There are 11 crystals that contain bromine to choose from. We look for one with an elastic constant C11 of 134 GPa, within 1 GPa, calculating one candidate at a time with PET-OMat-S in UPET 0.3.1.

Earlier calculations give the formation energy of every candidate. These values are collected in the following table.

| candidate | formation energy (eV/atom) |
|---|---|
| Cs2CdPbBr5Cl (P4/mmm) | −1.4398 |
| K3BaSe2Br (P4/mmm) | −1.4780 |
| Li2IBr (R3m) | −1.4987 |
| MgCuAsBr (P4/mmm) | −0.2857 |
| Li4BrCl3 (R-3m) | −1.8795 |
| Co2BrN (P3m1) | 0.1567 |
| Na5BrCl4 (I4/mmm) | −1.8962 |
| GaBi3Br3 (Pm-3m) | −0.2240 |
| CsCdBr3 (cubic perovskite) | −1.3793 |
| RbHgBr3 (cubic perovskite) | −1.0730 |
| Mg4CBr4 (I4/mmm) | −0.7482 |

Among crystals that contain bromine, a higher formation energy has mostly gone with a higher elastic constant C11 in earlier results. The search uses this to choose among the candidates.

Starting with Na5BrCl4, we obtain 39 GPa. Since the value is too low, the next candidate should have a higher formation energy. For Co2BrN (0.1567 eV/atom), the result is 134 GPa. This lies within the tolerance. This crystal is the one that was sought.